The question is which biaxial strain in the (10-10) plane brings the mean nearest-neighbour distance of Si5GeC6 (P31m) to 1.945 Å, within 0.001 Å. Runs with GFN1-xTB in tblite are used to find it. The search is restricted to -0.5, 0, +0.5 and +1 %, since runs are possible at these settings alone.

Starting at 0 %, the calculation returns 1.942 Å.

The value obtained so far was too low. It is known that stretching a crystal usually moves its atoms apart. The next run therefore used +0.5 %, on the side this points to. It gave 1.945 Å.

The result meets the target of 1.945 Å within the tolerance. No further run is needed, and the search ends after two runs.